## Selecting from crystals of space group Pmn2_1 that contain oxygen by Young's modulus

Among 10 crystals of space group Pmn2_1 that contain oxygen, one with a Young's modulus of 367.4 GPa is sought. The tolerance is 10.0 GPa. Candidates are calculated one after another with PBEsol in VASP. The formation energy of each candidate is known from earlier calculations. The table lists these values.

<table>
<tr><th>candidate</th><th>formation energy (eV/atom)</th></tr>
<tr><td>RuSO</td><td>-0.8106</td></tr>
<tr><td>TiSiO4</td><td>-2.9408</td></tr>
<tr><td>HfSnO4</td><td>-2.7028</td></tr>
<tr><td>MgZnO2</td><td>-2.0764</td></tr>
<tr><td>TiWO4</td><td>-2.5347</td></tr>
<tr><td>TaSbO4</td><td>-2.1305</td></tr>
<tr><td>RbNaLi2O2</td><td>-1.4346</td></tr>
<tr><td>PbSO4</td><td>-1.5440</td></tr>
<tr><td>OsSnO</td><td>-0.1842</td></tr>
<tr><td>GaHO2</td><td>-1.6765</td></tr>
</table>

Among crystals of space group Pmn2_1 that contain oxygen, a higher formation energy mostly goes with a lower Young's modulus. The search uses this to pick candidates. A first calculation for HfSnO4 yields a Young's modulus of 251.9 GPa. Too low a value calls for a lower formation energy. The next candidate is TiSiO4, at -2.9408 eV/atom. The result is 370.4 GPa. This is within the tolerance. This crystal is the one sought.